Runs with r2SCAN in the unnamed plane-wave code were made to find the strain along [1-100] under uniaxial stress at which NbN (NiAs type) had a transverse strain of 0.19 %, within 0.04 %. Only the settings -1.5, -0.75, +0.75 and +1.5 % were available for the runs.

A first calculation was made at −1.5 %. The result was 0.38 %. At this point the result was too high. It is known that a crystal that is stretched in one direction usually shrinks across it. The search therefore moved to +0.75 %, which gave −0.18 %.

A linear estimate from the last two runs put the target at about −0.74 %, so the next run was made at the nearest available setting, −0.75 %. It gave 0.18 %. The result lay close enough to the target of 0.19 %, so the search stopped here.